Searching crystals of two elements for a given transverse speed of sound

A crystal is sought among 13 crystals of two elements whose transverse speed of sound lies within 0.09 km/s of 2.40 km/s. The candidates are calculated in turn with PET-OMAD-S, run in UPET. Values of volume per atom, known from earlier calculations, are as follows for each candidate.

| candidate | structure | volume per atom (Å³) |
|---|---|---|
| MgSe | wurtzite | 26.146 |
| In6Te7 | P2_1/m | 29.961 |
| CdSe | wurtzite | 28.156 |
| NbW3 | Fm-3m | 16.095 |
| SiC | wurtzite | 10.355 |
| Zr3Hg | Pm-3n | 20.973 |
| V3Ir | Pm-3n | 13.207 |
| Al4Pt | I4/mmm | 15.414 |
| FeSe2 | Pa-3 | 15.321 |
| Nb2Mo | CdI2 type | 16.712 |
| In2Pt | antifluorite | 21.584 |
| PbBi | P4/mmm | 30.206 |
| OsS2 | Pnnm | 15.243 |

For crystals of two elements, earlier results suggest that a larger volume per atom usually comes with a lower transverse speed of sound, so the choice follows that trend. We start with In6Te7, which gives 1.40 km/s. A candidate with a smaller volume per atom should bring the value up. The next one is MgSe, whose volume per atom is 26.146 Å³, and it gives 1.85 km/s. Linear estimate from the last two results: the target should lie at a volume per atom near 21.483 Å³. The closest remaining candidate is In2Pt, with 21.584 Å³. Its result is 1.56 km/s. The result for In2Pt moved away from the target, contrary to the rule of thumb. The volume per atom is therefore not all that determines the result. The search continues. A candidate with a smaller volume per atom should bring the value up. The next one is Nb2Mo, whose volume per atom is 16.712 Å³, and it gives 2.26 km/s. The last two points, taken on a straight line, give about 15.738 Å³ as the volume per atom for the target. The nearest remaining crystal is Al4Pt, at 15.414 Å³, and it yields 2.51 km/s. Joining the last two results by a straight line gives a volume per atom of about 15.985 Å³ for the target. Among those left, NbW3 is closest, at 16.095 Å³, and it gives 2.43 km/s. Since this value is within the tolerance of the target, the crystal is the one sought, found after six runs.